We look for a formation energy of −0.4162 eV/atom, within 0.0300 eV/atom, among 14 crystals that contain cobalt. The formation energy is calculated with PBEsol in Quantum ESPRESSO, one candidate at a time. We do not need to calculate the mean atomic mass. It is known for all candidates:

| candidate | mean atomic mass (u) |
|---|---|
| Co3Sn2S2 (R-3m) | 68.33 |
| Co3Pd2 (I4/mmm) | 77.93 |
| V2CoPtSi4 (Pm) | 58.53 |
| FeCoNi2 (Pmma) | 58.04 |
| CoNiMo6B6 (C2/m) | 54.16 |
| CoNi2Pt (Pmmm) | 92.85 |
| Fe15Co (Pm-3m) | 56.04 |
| MnCo2Pd5 (Pm) | 88.11 |
| Co3Ir (R-3m) | 92.25 |
| Al8CoCuRh2Ru4 (Cmmm) | 59.28 |
| Co2Ni4PdPt (P2/m) | 81.77 |
| Mn2CoO3 (Immm) | 36.13 |
| CoNi2Pt2 (R3m) | 113.30 |
| CoPdSi2 (Pmmn) | 55.38 |

Earlier results for crystals that contain cobalt link the two properties: a higher mean atomic mass mostly comes with a higher formation energy. This holds for crystals that contain cobalt, and we use it to guide the choice.

We begin with CoNi2Pt and get −0.0316 eV/atom.

The result is too high. We move to a lower mean atomic mass and take Co3Sn2S2 (68.33 u). It gives −0.4369 eV/atom.

It meets the target within the tolerance. We have found our crystal.